## Screening of crystals that contain arsenic for a target minimum direct gap

The objective was a minimum direct gap of 1.55 eV, within 0.06 eV, from one of 12 crystals that contain arsenic. Candidates were calculated one after another in VASP with PBEsol. Earlier calculations had given the following values of volume per atom for the candidates.

```
candidate             volume per atom (Å³)
CaZn2AsP (P3m1)                       19.5
Li3As (Fm-3m)                         14.0
ZnSiAsP (I2_12_12_1)                  20.0
Ga4InAsP4 (R3m)                       21.6
AlB2As2P (P3m1)                       15.6
K4Ag2BiAs (Amm2)                      31.9
Al2Ga2Sb3As (P-4m2)                   27.5
BAs (wurtzite)                        13.6
Mg3AsP (Pmm2)                         22.7
Ba2CdAs2 (Cmc2_1)                     31.9
Al3AsP2 (Cc)                          21.2
Sn2As2O7 (P2_1/c)                     16.7
```

Previous results for crystals that contain arsenic had shown that a larger volume per atom was mostly accompanied by a smaller minimum direct gap, and the next pick was based on this.

Mg3AsP was calculated first. Its minimum direct gap came out at 1.19 eV. The value was below the target. ZnSiAsP followed, with a smaller volume per atom of 20.0 Å³, and yielded 1.09 eV. With ZnSiAsP, the value moved away from the target even though the volume per atom suggested otherwise. The search continued with this in mind. With the result too low, the search moved to a smaller volume per atom: AlB2As2P (15.6 Å³), which gave 1.55 eV. This crystal satisfied the criterion, and the search was closed.